To establish the biaxial strain in the (100) plane that gives TiO2 (Pnma) an energy of the first bright exciton of 3.55 eV, within 0.01 eV, a series of G0W0+BSE calculations is run in VASP. The crystal structures had been relaxed with HSE06 beforehand. Calculations are available only at -1, 0, +1 and +2 %.

Starting at 0 %, the calculation gives 3.69 eV.

The value is too high, and one run alone does not indicate the direction of change. A second run at +2 % is therefore made, giving 3.55 eV.

This lies within the tolerance, and no further runs are required.